# Density of TaSe5 (Cmcm) as a function of biaxial strain in the (100) plane

The aim is to find the biaxial strain in the (100) plane at which TaSe5 (Cmcm) has a density of 6.30 g/cm³, within 0.01 g/cm³. Method: rVV10 in the unnamed plane-wave code. Runs are possible only at the following settings: -1, -0.5, 0, +0.5 and +1 %.

The search starts at 0 %, with a result of 6.20 g/cm³. So far the result is too low. Because stretching a crystal usually lowers its density, the search moves to -0.5 %, which gives 6.25 g/cm³. A straight line through the last two runs reaches the target at about -1.00 %. The nearest available setting is -1 %, which gives 6.30 g/cm³. That result is close enough to 6.30 g/cm³. The search stops after three runs.

The table gives every run from this text in the order it was made.

```
strain (%)	density (g/cm³)
0	6.20
-0.5	6.25
-1	6.30
```